The task was to find the biaxial strain in the (0001) plane at which the mean nearest-neighbour distance of Zn3Cd3Se2S4 (P3m1) reached 2.4215 Å, within 0.0010 Å. This was determined with PET-MAD-S 1.6 calculations in UPET 0.3.1. Runs were possible only at -3, -2, -1 and 0 %.

The search started at 0 %, which gave 2.4289 Å. It was known that stretching a crystal usually moves its atoms apart. As the current value was too high, the search moved to −1 %, which gave 2.4214 Å. The tolerance was met, and the search ended here. Interpolated between the runs, exactly 2.4215 Å would have been reached at about −0.99 %.